Selecting a crystal by mean nearest-neighbour distance from crystals that contain lead

Which of 10 crystals that contain lead comes to a mean nearest-neighbour distance of 2.03 Å, within 0.04 Å? Calculations with r2SCAN in VASP, made one candidate at a time, answer this.

The search draws on the known mean atomic mass of each candidate, given in this table.

<table>
<tr><th>candidate</th><th>structure</th><th>mean atomic mass (u)</th></tr>
<tr><td>PbSeS</td><td>Ima2</td><td>106.08</td></tr>
<tr><td>Mg2GePbO4</td><td>Cm</td><td>49.05</td></tr>
<tr><td>CdPb3Te2Se2</td><td>R-3m</td><td>143.39</td></tr>
<tr><td>Pd3Pb</td><td>Cu3Au type</td><td>131.62</td></tr>
<tr><td>PbTiO3</td><td>R3m</td><td>60.61</td></tr>
<tr><td>Sr5Pb3</td><td>I4/mmm</td><td>132.46</td></tr>
<tr><td>SrIr2PbO6</td><td>P-6m2</td><td>77.53</td></tr>
<tr><td>Ge5Pb</td><td>I-4m2</td><td>95.06</td></tr>
<tr><td>CaCdPb</td><td>P-62m</td><td>119.90</td></tr>
<tr><td>Sr3PbS4</td><td>Pm-3m</td><td>74.79</td></tr>
</table>

Earlier results show a tendency among crystals that contain lead: a higher mean atomic mass mostly goes with a larger mean nearest-neighbour distance. This served as a guide for the choice.

A first calculation for Pd3Pb gave 2.88 Å. As the result was above the target, the next candidate needed a lower mean atomic mass. SrIr2PbO6, with 77.53 u, gave 2.18 Å. From the last two results, a linear estimate pointed to a mean atomic mass of about 65.94 u. Among the remaining candidates, PbTiO3 was closest, with 60.61 u, and its result was 2.00 Å. With this result inside the tolerance, this crystal is the one sought, found after three runs.